### Finding the strain along [001] under uniaxial stress that gives YBi2ClO4 (P4/mmm) a chosen band gap

We want to find the strain along [001] under uniaxial stress at which the band gap of YBi2ClO4 (P4/mmm) reaches 2.46 eV, within 0.01 eV. To answer this, we run HSE06@PBE calculations in GPAW 26.7.0. All structures had first been relaxed with PBE, and the calculations were then done on those structures. Keep in mind that runs are possible at 0, +0.75, +1.5 and +2.25 % and at no other settings.

At 0 %, the first calculation yields 2.41 eV. Since the first run sat at an extreme setting and gave too low a value, only one direction is left to search. The next run used +0.75 %. It gave 2.46 eV. This value is close enough to the target, so the search is finished.